**A search over pressure for a target shortest interatomic distance in TiAl3 (I4/mmm)**

At which pressure does TiAl3 (I4/mmm) reach a shortest interatomic distance of 2.704 Å, within 0.001 Å? We determine this by r2SCAN calculations with the unnamed code. Keep in mind that calculations are possible at -2, -1, 0, 0.3, 0.7, 0.9, 1.5, 2.1, 3, 4.5, 5, 7.5, 9, 10, 15, 22.5 and 30 GPa and at no other settings.

Run 1 is made at 4.5 GPa. Result: 2.672 Å.

Known from physics: pressure usually brings the atoms closer together. With the current value too low, the search moves to 0 GPa and obtains 2.704 Å. The target is reached within the tolerance after two runs, and the search is complete.